### Which of the crystals of space group P2_13 has the wanted Young's modulus

Which of 9 crystals of space group P2_13 has a Young's modulus of 162 GPa, to within 8 GPa? The Young's modulus is calculated with PBEsol in VASP, one candidate at a time.

Each candidate has a known volume per atom from earlier calculations. They are as follows.

| candidate | volume per atom (Å³) |
|---|---|
| AlCo | 11.739 |
| PdSi | 14.011 |
| SnSO | 15.663 |
| NiAsSe | 16.096 |
| HfSO | 14.866 |
| PdBiSe | 22.104 |
| NiSbS | 16.744 |
| CoAsS | 13.850 |
| CoSi | 10.548 |

Earlier results for crystals of space group P2_13 show that those with a larger volume per atom mostly have a lower Young's modulus. This guides the choice here, though the rule is drawn from crystals of space group P2_13 only.

CoSi is calculated first and gives 327 GPa.

Too high. The next candidate should have a larger volume per atom, so NiAsSe (16.096 Å³) is tried. It gives 161 GPa.

This is the crystal in question, and the search ends.